Search among crystals of two elements for a target mean nearest-neighbour distance

The aim was to find, among 9 crystals of two elements, one whose mean nearest-neighbour distance is 2.9666 Å to within 0.0300 Å. I used PBEsol in CP2K and calculated one candidate at a time. I already had the mean atomic mass for each candidate, as given below.

<table>
<tr><th>candidate</th><th>structure</th><th>mean atomic mass (u)</th></tr>
<tr><td>Si11Ge3</td><td>R3m</td><td>37.6</td></tr>
<tr><td>TiPt</td><td>CsCl type</td><td>121.5</td></tr>
<tr><td>La3Sn</td><td>Cu3Au type</td><td>133.9</td></tr>
<tr><td>SiGe2</td><td>Cmcm</td><td>57.8</td></tr>
<tr><td>NiS</td><td>Cmc2_1</td><td>45.4</td></tr>
<tr><td>YNb</td><td>CsCl type</td><td>90.9</td></tr>
<tr><td>CuAu3</td><td>Pmm2</td><td>163.6</td></tr>
<tr><td>InSi</td><td>I-4m2</td><td>71.5</td></tr>
<tr><td>CuCl</td><td>zinc blende</td><td>49.5</td></tr>
</table>

For crystals of two elements, earlier results indicate that a higher mean atomic mass mostly goes with a larger mean nearest-neighbour distance, and I chose the candidates with this in mind.

The first candidate is SiGe2, and its mean nearest-neighbour distance comes out as 2.4051 Å.

Too low, so I looked for a higher mean atomic mass and took La3Sn (133.9 u). The result is 3.5527 Å.

A straight line through the last two results puts the target at a mean atomic mass of about 95.0 u. Of the remaining candidates, YNb comes nearest, at 90.9 u. It gives 3.0828 Å.

A straight line through the last two results puts the target at a mean atomic mass of about 80.3 u. Of the remaining candidates, InSi comes closest (71.5 u), and it gives 2.7684 Å.

Outcome of the search: no crystal found. Judging from the results and the rule I followed, the mean atomic mass of the wanted crystal should lie between 71.5 u and 90.9 u, yet no remaining candidate has a value there. Closest result: YNb, 3.0828 Å.